The aim is to find which of 13 films that contain aluminium has an ionisation energy of 5.260 eV within 0.040 eV. Calculations with PBE in SIESTA 5.4.2 treat the candidates one after the other.

Earlier calculations give the following values of band gap for the candidates.

```json
[
  {"candidate": "Al2SbP(110)", "crystal structure": "–", "film": "8 Å, Sb at the surface", "band gap (eV)": 0.15},
  {"candidate": "Al4N3F3(100)", "crystal structure": "C2", "film": "16.4 Å", "band gap (eV)": 1.58},
  {"candidate": "AlIn2Sb2As(11-20)", "crystal structure": "P3m1", "film": "6.7 Å", "band gap (eV)": 0.45},
  {"candidate": "AlCuTe2(110)", "crystal structure": "I-42d", "film": "4.3 Å", "band gap (eV)": 1.90},
  {"candidate": "Al2Ga2InAs5(11-20)", "crystal structure": "R3m", "film": "4.1 Å", "band gap (eV)": 1.83},
  {"candidate": "GaAlP2(11-20)", "crystal structure": "P3m1", "film": "5.8 Å", "band gap (eV)": 1.17},
  {"candidate": "AlInAsP(11-20)", "crystal structure": "R3m", "film": "8.2 Å", "band gap (eV)": 1.39},
  {"candidate": "AlIn2SbAs2(11-20)", "crystal structure": "P3m1", "film": "6.6 Å", "band gap (eV)": 0.55},
  {"candidate": "Al4SbAs3(11-20)", "crystal structure": "R3m", "film": "8.3 Å", "band gap (eV)": 0.99},
  {"candidate": "LaAlO3(11-20)", "crystal structure": "R-3c", "film": "10.8 Å", "band gap (eV)": 3.76},
  {"candidate": "Al2GaIn2Sb5(11-20)", "crystal structure": "R3m", "film": "6.8 Å", "band gap (eV)": 0.23},
  {"candidate": "Al2InN3(11-20)", "crystal structure": "P3m1", "film": "8.1 Å", "band gap (eV)": 1.08},
  {"candidate": "AlAuO2(10-10)", "crystal structure": "P6_3/mmc", "film": "12.7 Å", "band gap (eV)": 0.30}
]
```

We select candidates using earlier results for films that contain aluminium, in which a larger band gap mostly accompanies a higher ionisation energy.

We start with Al4SbAs3(11-20) and obtain an ionisation energy of 5.024 eV. Since the result is too low, the next candidate has a larger band gap. AlInAsP(11-20) (1.39 eV) gives 5.229 eV. This crystal fulfils the criterion, which concludes the search.